At which pressure does the change in volume per atom of Sb (R-3m) reach -7.713 %, within 0.300 %? Calculations with PET-OMAD-S in UPET 0.3.1 answer this. The data set covers 1, 2, 3 and 4 GPa and no other settings.

The search begins at 2 GPa, with a result of -4.510 %. This is too high. One run does not show which way to go, so a second run is made at 3 GPa. It gives -6.187 %.

A straight line through the last two runs reaches the target at about 3.9 GPa. The nearest available setting is 4 GPa. It gives -7.922 %. This is close enough to -7.713 %. The search is complete.